Tuning the lattice parameter b of Ni3P2O8 (P2_1/c) through the pressure

The aim of this part of the work was to locate the pressure for which the lattice parameter b of Ni3P2O8 (P2_1/c) equals 4.6636 Å within a tolerance of 0.0060 Å. The calculations were carried out with SevenNet-l3i5 in SevenNet. Since runs are possible only at 0, 3, 6 and 9 GPa, the answer is restricted to these values.

Starting at 0 GPa, we obtain 4.7503 Å. It is known that pressure usually shortens the lattice parameters. As the current result was too high, this pointed to 6 GPa as the next setting, and the run there gave 4.6809 Å. The direction of the last step was correct, but its size was insufficient. A run further along, at 9 GPa, gives 4.6521 Å. No available setting reached the target of 4.6636 Å within the tolerance. Although it lies between the results for the adjacent settings 6 GPa and 9 GPa, both miss it, with 9 GPa coming closest at 4.6521 Å. A straight line between the two results would reach the target at about 7.8 GPa.